For Cs2CdS2O6 (R-3m) I look for the pressure that brings the density to 4.801 g/cm³, give or take 0.030 g/cm³, using MACE-MPA-0+D3(BJ) in MACE. Runs are possible at 0, 1.5, 3 and 6 GPa only, so I have to work with those points.

I start at 0 GPa, which gives 4.451 g/cm³. Pressure raises the density. With the current value too low, that points me to 1.5 GPa, and the run there gives 4.642 g/cm³. The linear estimate from the last two runs is about 2.7 GPa. Nearest setting available: 3 GPa. Result: 4.788 g/cm³. The result matches the target of 4.801 g/cm³ closely enough, so I end the search.

Table of all runs so far, in the order made:

| pressure (GPa) | density (g/cm³) |
|---|---|
| 0 | 4.451 |
| 1.5 | 4.642 |
| 3 | 4.788 |